## Dependence of the lattice parameter a of ZrHfW4 (F-43m) on share of W replaced by Mo

We searched for the share of W replaced by Mo at which the lattice parameter a of ZrHfW4 (F-43m) equals 7.598 Å to within 0.002 Å. All runs used PBE as implemented in VASP 6.6.1. The calculations are limited to 0, 25, 50, 75 and 100 %.

A first calculation at 25 % yielded 7.627 Å. The value was too high, but one run cannot show the direction. We therefore ran a second calculation at 50 % and obtained 7.615 Å. A linear estimate from the last two runs places the target near 85 %. We used the nearest available setting, 75 %, and obtained 7.604 Å. From the last two runs, a linear estimate puts the target at about 89 %. The run at the nearest setting, 100 %, yielded 7.593 Å. No available setting meets the tolerance. The results for 75 % and 100 %, two adjacent settings, lie on either side of 7.598 Å. The better of these is 100 %, giving 7.593 Å. Interpolating linearly between them, the target would be reached at about 89 %.